Setting the mean nearest-neighbour distance of Ni4Si3Ge (R3) by means of the biaxial strain in the (0001) plane

To find the biaxial strain in the (0001) plane that gives Ni4Si3Ge (R3) a mean nearest-neighbour distance of 2.3456 Å within 0.0006 Å, I ran a series of r2SCAN calculations with VASP 6.6.1. Only a fixed set of settings could be run, namely -1, -0.5, 0, +0.5 and +1 %.

At 0 %, the first calculation yielded 2.3527 Å. It is known that stretching a crystal usually moves its atoms apart. Because the current value was too high, this pointed to -1 % as the next setting, and the run there gave 2.3459 Å. The result meets the target of 2.3456 Å within the tolerance, which ended the search after two runs.